Among 12 crystals that contain aluminium, the aim is a band gap of 2.279 eV (tolerance 0.100 eV). Candidates are calculated one by one using LDA in SIESTA. The structures used here were obtained from an earlier relaxation with PBE. The following table gives the known mean atomic mass of every candidate.

```
candidate    structure  mean atomic mass (u)
ScAlGa2As4          Pc                  63.9
AlNiCu            Imm2                  49.7
Al3FeCo4         Im-3m                  46.6
Sc2AlGaInN5         Cm                  37.1
AlGa3O6             R3                  33.2
AlInB2N4            Pm                  27.4
AlNi4Si          P-6m2                  48.3
Y3AlN4            R-3m                  43.7
ScAlO3            Pnma                  24.0
Al2GaSb3          Imm2                  81.5
AlGaIn2Sb4         R3m                 101.7
BaAl2SnO6         Imm2                  40.6
```

For crystals that contain aluminium, a smaller band gap has mostly been found together with a higher mean atomic mass, and the selection relies on this.

The search begins with AlNiCu. Its calculated band gap is 0.000 eV.

To raise the result, the search moves to a lower mean atomic mass with AlInB2N4 (27.4 u), which gives 0.769 eV.

Since the value lies below the target, we choose ScAlO3, a crystal with a lower mean atomic mass (24.0 u). It returns 4.504 eV.

Outcome of the search: no match. The guiding rule and the data so far call for a mean atomic mass between 24.0 u and 27.4 u. No untried candidate lies in this window. Across three runs, the closest value, 0.769 eV, was obtained for AlInB2N4.